A wanted band gap and where to find it among crystals that contain bromine

Our task is to find, among 9 crystals that contain bromine, a crystal with a band gap of 3.052 eV, within 0.100 eV. Each candidate is calculated in turn with LDA, using ABINIT.

The following table summarises the mean nearest-neighbour distance for all candidates, as obtained in earlier calculations.

| candidate | structure | mean nearest-neighbour distance (Å) |
|---|---|---|
| Mg2IBr3 | P3m1 | 2.69 |
| SrBr2 | fluorite | 3.11 |
| CsBr2F | P4/mmm | 2.50 |
| AgBr | zinc blende | 2.61 |
| RbBr | CsCl type | 3.44 |
| LiBr | rock salt | 2.65 |
| Y2BrNF2 | P-6m2 | 2.35 |
| LiBr | CsCl type | 2.95 |
| LiBr2F | P4/mmm | 2.35 |

Among crystals that contain bromine, a larger mean nearest-neighbour distance has mostly gone together with a larger band gap in earlier results. We use this trend to decide which candidate to try next.

1. Our first choice is CsBr2F, for which we obtain 1.611 eV.
2. As the last result is too low, we pick Mg2IBr3, whose mean nearest-neighbour distance of 2.69 Å is larger, and find 2.822 eV.
3. Since the value is too low, the search turns to a larger mean nearest-neighbour distance, choosing LiBr (CsCl type) (2.95 Å). It gives 3.079 eV.

This crystal thus meets the target of 3.052 eV within the tolerance, and the search is complete after three runs.